# Target band gap of MgZnO2 (Pm): search over share of Zn replaced by Cd

For MgZnO2 (Pm), the share of Zn replaced by Cd is to be found at which the band gap equals 2.8 eV to within 0.1 eV. The question is answered by calculations with PBE0, using VASP. The structures used here were obtained beforehand by relaxation with r2SCAN. No settings other than 0, 33.3, 66.7 and 100 % were considered in the calculations.

At 66.7 %, the first run yields 3.1 eV. This is too high, and the direction cannot be told from one run, so a second run is made at 0 %, giving 4.1 eV. The last two runs, joined by a straight line, place the target at about 87 %. At 100 %, the nearest setting available, 2.8 eV is obtained. The target 2.8 eV is thereby reached within the tolerance, and no further runs were made.